For SrPtTeO6 (P312), the biaxial strain in the (0001) plane is varied until the mean nearest-neighbour distance reaches 2.031 Å within 0.001 Å, with each run calculated by vdW-DF3-opt1 in Quantum ESPRESSO 7.5. The choice is limited to -4.5, -3, -1.5 and 0 %, because runs were possible only at these settings.

Starting at -4.5 % gives a value of 2.014 Å.

Up to this point the value was too low. It is known that stretching a crystal usually moves its atoms apart, so the search moved to -1.5 % and obtained 2.031 Å.

This is within the tolerance, so the search ended after two runs.